Question: at which biaxial strain in the (001) plane does the minimum direct gap of Mg2SiSnN4 (I-4) reach 2.408 eV, within 0.002 eV? Calculations with PBEsol in VASP answer it. Runs are available only at 0, +1, +2 and +3 %.

The search starts at +3 %. The result is 2.309 eV. The first run used the setting at the end of the range, and its value was too low. Only settings on one side remain. The next run uses +2 % and gives 2.368 eV. The last two runs, joined by a straight line, point to about +1.3 %. The closest available setting is +1 %, which gives 2.409 eV. This is within the tolerance. The search ends.